### A wanted density among crystals of space group P-6m2 that contain ruthenium

One candidate at a time, PBE calculations in the unnamed code give the density of 10 crystals of space group P-6m2 that contain ruthenium until one reaches 10.3 g/cm³, within 0.2 g/cm³. Already at hand is the mean atomic mass of every candidate:

| candidate | mean atomic mass (u) |
|---|---|
| K3RuW | 80.4 |
| AlRu7 | 91.8 |
| Ru3B2 | 65.0 |
| LiRuSe2 | 66.5 |
| Ta5Ru | 167.6 |
| Ru5Mo | 100.2 |
| CoRu3 | 90.5 |
| Ru5B3 | 67.2 |
| Co3Ru2 | 75.8 |
| Co2Ru3 | 84.2 |

In earlier results on crystals of space group P-6m2 that contain ruthenium, mean atomic masses and densities mostly rise together: a higher mean atomic mass, a higher density. That guides the choice.

Starting with Ru5Mo gives 11.8 g/cm³. The last result is above the target, so the search moves to a lower mean atomic mass. Co2Ru3, with 84.2 u, gives 11.0 g/cm³. Linear estimate from the last two results: a mean atomic mass near 70.2 u. Of the remaining candidates, Ru5B3, at 67.2 u, comes nearest. Result: 10.0 g/cm³. The last two points suggest, on a straight line, a mean atomic mass of about 72.3 u. With 75.8 u, Co3Ru2 is the closest remaining choice, giving 10.3 g/cm³. Done in four runs: this crystal is the one that was looked for.